A screen of crystals of three elements by maximum atomic spin moment

Here the question is which of 15 crystals of three elements gives a maximum atomic spin moment of 2.574 μB. A deviation of 0.080 μB is allowed. The maximum atomic spin moment is calculated candidate by candidate, using PBEsol in Quantum ESPRESSO. The table below shows the mean nearest-neighbour distance for each candidate. These values come from earlier calculations.

| candidate | structure | mean nearest-neighbour distance (Å) |
|---|---|---|
| FeNiPt2 | P-6m2 | 2.6265 |
| FeNiPt2 | P2/m | 2.6167 |
| NiHgF3 | cubic perovskite | 2.1662 |
| SrVO3 | cubic perovskite | 2.0638 |
| Na4FeO3 | Cc | 2.0718 |
| MnFe2Co2 | Fmm2 | 2.4143 |
| Li2CoCl4 | Cmmm | 2.4292 |
| Mn2FeSn | Ama2 | 2.4827 |
| K6MnCl8 | Fm-3m | 2.8233 |
| MnGaCo2 | Heusler | 2.4373 |
| KCrS2 | R-3m | 2.5789 |
| FeCoAu | Pmm2 | 2.5013 |
| Ta3VC2 | P6_3/mmc | 2.2845 |
| Mn2FePd | P4/mmm | 2.4919 |
| Mn3RuSe8 | R-3 | 2.4018 |

The choice is guided by earlier results. In crystals of three elements, the mean nearest-neighbour distance and the maximum atomic spin moment mostly rise together. A larger mean nearest-neighbour distance points to a larger maximum atomic spin moment.

The search begins with Mn3RuSe8. The maximum atomic spin moment is 1.196 μB.

The value is too low. The next crystal, FeNiPt2 (P-6m2), has a larger mean nearest-neighbour distance: 2.6265 Å. It gives 2.892 μB.

A straight line through the last two results puts the target at a mean nearest-neighbour distance of about 2.5844 Å. Among the crystals left, KCrS2 comes nearest, at 2.5789 Å. It gives 2.727 μB.

A linear estimate from the last two results gives a mean nearest-neighbour distance of about 2.5348 Å. FeCoAu is nearest among those left. Its mean nearest-neighbour distance is 2.5013 Å, and it gives 2.814 μB.

FeCoAu shows the limits of the guide. Its result is further from the target. The mean nearest-neighbour distance does not explain everything. The search goes on. With the result above the target, the next choice is MnGaCo2, which has a smaller mean nearest-neighbour distance of 2.4373 Å. Its result is 2.602 μB.

The search ends here. This crystal is the one sought.